# Which share of Bi replaced by Ga brings AlBi3O6 (R3) to the wanted density?

At which share of Bi replaced by Ga does the density of AlBi3O6 (R3) come to 6.2 g/cm³, within 0.1 g/cm³? We run SevenNet-l3i5 calculations in SevenNet 0.13.0 to find out. At present the workflow accepts just the settings 0, 33.3, 83.3 and 100 %.

The first run, at 0 %, gives 8.6 g/cm³. At the outermost setting the first run gives a value that is too high. The remaining candidates all lie on one side, and the next run, with 33.3 %, gives 8.5 g/cm³. The direction is right and the step too small. We go on to 83.3 % and get 6.4 g/cm³. We keep the direction and extend the step to 100 %. The result is 5.7 g/cm³. Neither 83.3 % nor 100 % reaches the tolerance, although 6.2 g/cm³ lies between their results. The search therefore stops with 83.3 % as the nearest setting, giving 6.4 g/cm³, and estimates by a straight line that the target falls at about 88 %.

For reference, the table below gives each run described so far, in the order of execution.

| share replaced (%) | density (g/cm³) |
|---|---|
| 0 | 8.6 |
| 33.3 | 8.5 |
| 83.3 | 6.4 |
| 100 | 5.7 |